# Dependence of the Fermi velocity of CoNiPt (P3m1) on the biaxial strain in the (11-20) plane

For CoNiPt (P3m1), the biaxial strain in the (11-20) plane is varied until the calculated Fermi velocity equals 3.171 ×10⁵ m/s within 0.007 ×10⁵ m/s. All runs use PBEsol in GPAW. Calculations are available only at the settings -1.5, 0, +1.5 and +3 %.

The search begins at +1.5 %, where the result is 3.245 ×10⁵ m/s. A second point is needed, as the value is too high but one run cannot show which way to go. At 0 %, the result is 3.302 ×10⁵ m/s.

The last two results, joined by a straight line, point to about +3.4 %. Since the nearest available setting is +3 %, the next run is made there. It gives 3.169 ×10⁵ m/s. Since this value is within the tolerance of the target value, no further runs are needed.

The table below lists all runs described above, in the order in which they were carried out.

```
strain (%)  mean Fermi velocity (×10⁵ m/s)
1.5                                  3.245
0                                    3.302
3                                    3.169
```